Finding the biaxial strain in the (100) plane that gives Mg3ZnO4 (Pmmm) the wanted mean nearest-neighbour distance

At which biaxial strain in the (100) plane does the mean nearest-neighbour distance of Mg3ZnO4 (Pmmm) reach 2.078 Å, within 0.002 Å? I ran rSCAN calculations in VASP to find out. For this check, the available settings are -1, 0, +1 and +2 %, so the answer has to come from one of those.

Starting point 0 %, result 2.095 Å. Stretching a crystal usually moves its atoms apart. Given that the value is too high, -1 % is the sensible next setting, and it gives 2.079 Å. This one is inside the tolerance, and the search ends with two runs.